The question is at which share of As replaced by Bi the gap between filled and empty levels of AlAs (zinc blende) reaches 1.16 eV, within 0.04 eV. I answer it with AM05 calculations in SIESTA. These values use structures that I first relax with HSE06. The available runs cover 0, 3.7, 6.25 and 12.5 %, with nothing in between.

The first run, at 0 %, gives 1.49 eV.
The first run was made at an extreme of the available settings, and the value obtained was too high. Only the settings on one side therefore remain, and 3.7 % is taken next. It gives 1.34 eV.
From the last two runs, a linear estimate gives about 8.1 %. The nearest available setting is 6.25 %, and there I get 1.18 eV.
That result is close enough to 1.16 eV, and the search ends after three runs.